Search among crystals of four elements for a chosen minimum direct gap

The aim is to find, among 8 crystals of four elements, a crystal whose minimum direct gap is 0.77 eV to within 0.09 eV. The minimum direct gap was computed with evGW0@PBEsol in VASP 6.6.1, one candidate at a time. The crystal structures used here had been relaxed beforehand with PBEsol.

The table below lists the mean atomic mass of each candidate, which is already known.

```json
[
  {"candidate": "Mg2CdHg3O6 (C2/m)", "mean atomic mass (u)": 71.6},
  {"candidate": "AlGa2Ag3O6 (C2/m)", "mean atomic mass (u)": 48.8},
  {"candidate": "In2Ag2Te3S (C2)", "mean atomic mass (u)": 107.5},
  {"candidate": "Mg2ZnHg3O6 (C2/m)", "mean atomic mass (u)": 67.6},
  {"candidate": "AlGa2Au3O6 (C2/m)", "mean atomic mass (u)": 71.1},
  {"candidate": "BaMg2Hg3O6 (C2/m)", "mean atomic mass (u)": 73.6},
  {"candidate": "Li3AlGa2O6 (P-31m)", "mean atomic mass (u)": 23.6},
  {"candidate": "CaMg2Hg3O6 (C2/m)", "mean atomic mass (u)": 65.5}
]
```

For crystals of four elements, earlier results indicate that the minimum direct gap is mostly smaller where the mean atomic mass is higher. The choice of candidates follows this trend.

A first calculation for AlGa2Ag3O6 gives 2.42 eV. This is above the target, so we turned to Mg2ZnHg3O6, whose mean atomic mass of 67.6 u is higher. Its result is 3.23 eV. Here the rule of thumb does not hold: Mg2ZnHg3O6 moves the result away from the target. Other factors besides the mean atomic mass evidently matter, and the search continues. Since the result is too high, we moved to a higher mean atomic mass and calculated In2Ag2Te3S (107.5 u), obtaining 0.76 eV. With this result, the crystal is identified after three runs.